**Looking among crystals of space group P3m1 for one with a given mean nearest-neighbour distance**

Here the task is to pick, out of 10 crystals of space group P3m1, one whose mean nearest-neighbour distance is 2.54 Å, within 0.01 Å. Each candidate is run separately with LDA in GPAW 26.7.0.

The mean atomic mass is already known for every candidate, as listed below.

```
candidate	mean atomic mass (u)
Si2Ge	42.9
GaBSb2	81.0
MgCdTe2	98.0
AlBPN	20.7
ZrHfSn2S8	63.6
Ga4SeS3	56.8
Mg3TeS2	44.1
TaWMoP3	92.3
CdSiBi2	139.6
MgCd2S3	57.6
```

The choice is guided by a trend seen in earlier results for crystals of space group P3m1: a higher mean atomic mass mostly goes with a larger mean nearest-neighbour distance. I began with MgCd2S3 and got a mean nearest-neighbour distance of 2.45 Å. That is too low, so a crystal with a higher mean atomic mass comes next: ZrHfSn2S8, whose mean atomic mass is 63.6 u. It gives 2.54 Å. It falls within the tolerance, so the crystal has been found.